Adjusting share of S replaced by Se to reach a chosen mean nearest-neighbour distance in ZnS (zinc blende)

The task was to determine at which share of S replaced by Se ZnS (zinc blende) has a mean nearest-neighbour distance of 2.446 Å to within 0.006 Å. I answered it with rSCAN runs in GPAW. Only the settings 0, 25, 50, 75 and 100 % are open to me for calculations.

I started at 50 % and obtained 2.367 Å.
The value is below the target. To find the direction, I tried 75 %, which gave 2.385 Å.
The direction was right, the step too small. At 100 % I obtained 2.447 Å.
The result lies within the tolerance of the target, so no further runs are needed.